**Searching crystals that contain caesium for a chosen band gap**

The target is a band gap of 2.61 eV, with a tolerance of 0.20 eV. There are 10 crystals that contain caesium to choose from. We calculate them one at a time, with GLLB-SC in GPAW. The crystal structures were relaxed before these calculations. This was done with another method, PBE. The table below lists the mean atomic mass of every candidate. These values are already known.

```json
[
  {"candidate": "CsClO3", "structure": "R3m", "mean atomic mass (u)": 43.27},
  {"candidate": "Cs2SnICl5", "structure": "I4mm", "mean atomic mass (u)": 76.52},
  {"candidate": "CsGeBr3", "structure": "R3m", "mean atomic mass (u)": 89.05},
  {"candidate": "Cs2BaPbCl6", "structure": "P4/mmm", "mean atomic mass (u)": 82.30},
  {"candidate": "CsGeI2Br", "structure": "Pmmm", "mean atomic mass (u)": 107.85},
  {"candidate": "Cs2YAgCl6", "structure": "Fm-3m", "mean atomic mass (u)": 67.53},
  {"candidate": "Cs2TlBiBr6", "structure": "Fm-3m", "mean atomic mass (u)": 115.86},
  {"candidate": "Cs2Sn2Br3Cl3", "structure": "P4mm", "mean atomic mass (u)": 84.93},
  {"candidate": "Cs2LiYCl6", "structure": "Fm-3m", "mean atomic mass (u)": 57.44},
  {"candidate": "CsRbSc2Se4", "structure": "C2/m", "mean atomic mass (u)": 78.02}
]
```

For crystals that contain caesium, a higher mean atomic mass mostly goes with a smaller band gap. Earlier results show this. It helps us pick the next candidate.

Let us begin with Cs2SnICl5. Its band gap is 3.27 eV. The result is above what we want. We turn to Cs2BaPbCl6, which has a higher mean atomic mass of 82.30 u. Its calculation gives 4.75 eV. The result for Cs2BaPbCl6 moved away from the target. This goes against the rule of thumb. So the mean atomic mass is not all that counts. We continue the search. As the last result was too high, the search moved to a higher mean atomic mass and took CsGeI2Br (107.85 u), giving 2.70 eV. That is a match. The crystal meets the target of 2.61 eV, and the search ends after three runs.